Here we search for one setting. What pressure brings the volume per atom of ZnHgSeS (P3m1) to 23.67 Å³? We accept any result within 0.02 Å³. The runs use LAMMPS with Stillinger-Weber. The available settings are 0, 0.5, 1 and 1.5 GPa. No values in between can be computed here.

We begin with a run at 0 GPa. It returns 24.01 Å³.

Physics tells us that pressure lowers the volume per atom. The value is too high, so we step to 1 GPa. The result is 23.68 Å³. That meets the tolerance. No further runs are needed.